This search looks for a maximum zone-centre phonon frequency without LO shift of 724.69 cm⁻¹, within 7.00 cm⁻¹, among 11 crystals that contain nitrogen. Each candidate is calculated in turn, using PBEsol in VASP. The table lists the mean nearest-neighbour distance of each candidate from earlier calculations.

| candidate | structure | mean nearest-neighbour distance (Å) |
|---|---|---|
| YSc3In2N6 | C2/m | 2.264 |
| BSbN2 | P3m1 | 1.735 |
| TiMoN | R3m | 2.068 |
| Al2Ga3SbAs3N3 | P31m | 2.102 |
| Hf2TiN3 | I4/mmm | 2.167 |
| Ti3CN2 | P-3m1 | 2.109 |
| AlIn2AsN2 | Imm2 | 2.075 |
| Li3N | P6/mmm | 2.004 |
| Mg2SiSnN4 | I-4 | 1.885 |
| ZnSnN2 | R3m | 2.039 |
| TaMoCN | P4/mmm | 2.158 |

The search relies on a rule for crystals that contain nitrogen. From earlier results, those with a larger mean nearest-neighbour distance mostly show a lower maximum zone-centre phonon frequency without LO shift. Candidate 1 is BSbN2, with a result of 900.84 cm⁻¹. The result is above the target. Next is Li3N, whose mean nearest-neighbour distance is larger, at 2.004 Å. It gives 687.31 cm⁻¹. Below the target, so we move to a smaller mean nearest-neighbour distance. Mg2SiSnN4 has 1.885 Å and gives 767.44 cm⁻¹. After three runs, the search stopped without a hit. The expected range for the mean nearest-neighbour distance is 1.885 Å to 2.004 Å. This follows from the results and the rule used to pick candidates. No untried candidate is inside this range. The best result was 687.31 cm⁻¹, for Li3N.